The task is to find which of 11 crystals that contain magnesium has a band gap of 2.2 eV, give or take 0.1 eV. Each candidate is calculated in turn with WC, using FLEUR. The crystal structures used here had been relaxed beforehand with a different method, PBEsol.

We already know the mean atomic mass of all candidates. The table lists it.

```
candidate          structure  mean atomic mass (u)
CaMgTe2                 P3m1                  79.9
RbMgH3      cubic perovskite                  22.6
MgHfN2              I4_1/amd                  57.7
NaMgGe                P4/nmm                  40.0
MgH2                  rutile                   8.8
SrMgF4                P4/mmm                  31.3
MgCd2HgTe4               I-4                 120.0
MgNi2Sn              Heusler                  65.1
Mg3ZnO4                 C2/m                  25.3
Mg3P2                  P-3m1                  27.0
MgSe                wurtzite                  51.6
```

Among crystals that contain magnesium, a higher mean atomic mass has mostly gone together with a smaller band gap in earlier results, and the search makes use of this.

1. Starting with SrMgF4, we find a band gap of 5.8 eV.
2. The result is above the target. Turning to a crystal with a higher mean atomic mass, we pick CaMgTe2 (79.9 u) and get 2.3 eV.

The value now falls within the accepted range around the target, so this is the crystal the search was after.